Adjustment of share of Sb replaced by As to obtain a prescribed lattice parameter c for AlGaIn2Sb4 (Pmm2)

The target is a lattice parameter c of 5.9631 Å for AlGaIn2Sb4 (Pmm2), with an accepted deviation of 0.0100 Å. The required share of Sb replaced by As is found from a series of PBE+D3(BJ) calculations in SIESTA. Calculations can be performed only at 0, 25, 62.5, 87.5 and 100 %.

The initial setting is 100 %, for which the calculation gives 5.9407 Å. Because the first run was placed at the end of the available range and its value was too low, the search is restricted to the settings on one side. The next run uses 62.5 %, and 6.1098 Å is obtained.

The target lies between the results at 62.5 % and 100 %, so the next run is made at 87.5 %, between these two settings. It gives 5.9897 Å. A setting within the tolerance is not found. The results for the adjacent settings 87.5 % and 100 % lie on either side of the target of 5.9631 Å, each outside the tolerance. Of the two, 100 % is closer, at 5.9407 Å. The target is estimated to be reached at about 94 % by a straight line between them.